Using PET-OMat-S in UPET 0.3.1, we searched for the pressure at which the volume per atom of TiTaO4 (P-4m2) equalled 9.82 Å³ within 0.04 Å³. Calculations were limited to the settings 0, 4, 8, 12 and 16 GPa.

Starting at 0 GPa, we found 10.40 Å³. At this stage the value was too high. It is known that pressure lowers the volume per atom. The search therefore continued with 8 GPa, and the result was 9.99 Å³. According to a straight line through the two latest points, the target lay near 11.3 GPa. A run at 12 GPa, as close to this as possible, gave 9.80 Å³. This was within the tolerance of the target, and the search ended after three runs.

All runs from this exercise are collected in the following table in the order in which they were made.

```
pressure (GPa)  volume per atom (Å³)
0                              10.40
8                               9.99
12                              9.80
```